Our question concerns CaSe (rock salt): for which pressure is its transverse speed of sound equal to 3.048 km/s, within a tolerance of 0.006 km/s? We answer it by calculation, using Quantum ESPRESSO with PBEsol. The available settings are limited to 0, 1, 2 and 4 GPa, and the answer must be sought among these.

A first calculation is made at 0 GPa. The result is 2.984 km/s. With the first run at an end of the range and its result too low, the remaining candidates lie on one side. 1 GPa is run next and gives 3.017 km/s.

A linear estimate from the last two runs places the target near 1.9 GPa. The closest setting we can use is 2 GPa, and there the result is 3.047 km/s. This lies within the tolerance, and we stop the search at this point.